I looked for one of 10 crystals that contain magnesium with a maximum zone-centre phonon frequency without LO shift of 547.1 cm⁻¹ within 30.0 cm⁻¹, calculating the candidates one by one with PBEsol in the unnamed plane-wave code. The table below gives the mean nearest-neighbour distance for each candidate, taken from earlier calculations.

| candidate | structure | mean nearest-neighbour distance (Å) |
|---|---|---|
| MgAs2O6 | C2/m | 1.73 |
| Li4MgHg2Ge | R3m | 2.75 |
| MgCoO2 | R-3m | 2.08 |
| MgZn3Se4 | Cm | 2.45 |
| Mg2TeSe | I-42d | 2.63 |
| MgAgSn | half-Heusler | 2.79 |
| MgTaPt2 | P4/mmm | 2.78 |
| Ca3LiMgB3N6 | R-3m | 1.72 |
| Mg3ZnO4 | P4/mmm | 2.10 |
| YMg | CsCl type | 3.26 |

Earlier results for crystals that contain magnesium show that those with a larger mean nearest-neighbour distance mostly have a lower maximum zone-centre phonon frequency without LO shift, and I used that to guide the choice. Li4MgHg2Ge was calculated first and gave a maximum zone-centre phonon frequency without LO shift of 361.9 cm⁻¹. Since the result is below the target, I picked Mg2TeSe, whose mean nearest-neighbour distance is smaller, at 2.63 Å. It came out at 299.7 cm⁻¹. The value for Mg2TeSe moved away from the target rather than towards it, a sign that the mean nearest-neighbour distance alone doesn't decide things. With the result too low, I turned to MgZn3Se4, which has a smaller mean nearest-neighbour distance (2.45 Å), and obtained 309.6 cm⁻¹. With the result too low, I turned to MgCoO2, which has a smaller mean nearest-neighbour distance (2.08 Å), and obtained 546.4 cm⁻¹. This crystal fits the target, so no further candidates needed checking.